Our goal is a crystal with a density of states near the Fermi level of 1.6 states/eV per atom, allowing 0.1 states/eV per atom either way. There are 13 crystals that contain vanadium to choose from, and each calculation, done with PBEsol in SIESTA, covers one of them. A relaxation with PBE provided the crystal structures for these calculations. The candidates and their known mean atomic mass are as follows.

\begin{tabular}{lr}
\hline
candidate & mean atomic mass (u) \\
\hline
VCrO4 (Cmmm) & 27.82 \\
VHI (P6\_3/mmc) & 59.62 \\
V6BiSb (P-6m2) & 79.55 \\
VFeCoSi (F-43m) & 48.45 \\
V6AlSb (Pm-3) & 56.80 \\
VMoB2 (I4\_1md) & 42.13 \\
Ba2VNiO6 (P4/mmm) & 48.03 \\
ScTi2V (Pmm2) & 47.91 \\
NbV (Cmmm) & 71.92 \\
Li2ScVO4 (P2/m) & 21.72 \\
Ca2VMnO6 (P4/mmm) & 28.20 \\
V2O5 (I4/mmm) & 25.98 \\
CaV2PbO6 (P4/mmm) & 44.52 \\
\hline
\end{tabular}

This trend holds for crystals that contain vanadium in earlier results: a higher mean atomic mass mostly comes with a higher density of states near the Fermi level. It helps us decide which candidate to try.

1. As a first try we take VMoB2. The calculated density of states near the Fermi level is 0.4 states/eV per atom.
2. Since the result is too low, NbV comes next. Its mean atomic mass of 71.92 u is higher. The calculation gives 1.6 states/eV per atom.

The calculation for NbV gives 1.6 states/eV per atom, which meets the target of 1.6 states/eV per atom. In all, the search needed two runs.